Using CP2K with LDA, I searched for the biaxial strain in the (001) plane at which the density of SiSn (Cm) comes to 4.45 g/cm³, within 0.01 g/cm³. For this check, the available settings are -1.5, -1, -0.5 and 0 %, so the answer has to come from one of those.

Starting point -0.5 %, result 4.39 g/cm³. The value so far is too low. Since stretching a crystal usually lowers its density, the next run goes to -1.5 %, which gives 4.45 g/cm³. Good enough. The search ends here, after two runs in total.